Which of 8 crystals of the NiAs type has a lattice parameter a of 3.2393 Å, within 0.0400 Å? This is found by calculations with HSE06 in the unnamed code, one candidate at a time. For each candidate, the mean atomic mass is known in advance. The values are as follows.

| candidate | mean atomic mass (u) |
|---|---|
| TaN | 97.48 |
| PtSn | 156.90 |
| VS | 41.50 |
| CoSn | 88.82 |
| NbS | 62.48 |
| PdGe | 89.53 |
| TaS | 106.50 |
| AuSn | 157.84 |

It has been found for crystals of the NiAs type that, where the mean atomic mass is higher, the lattice parameter a is mostly larger as well. This guides the search.

First, VS is calculated. The result is 3.1362 Å. This is too low. So a crystal with a higher mean atomic mass is taken next: NbS, with 62.48 u. It gives 3.2677 Å. This is the crystal that was looked for, and the search ends.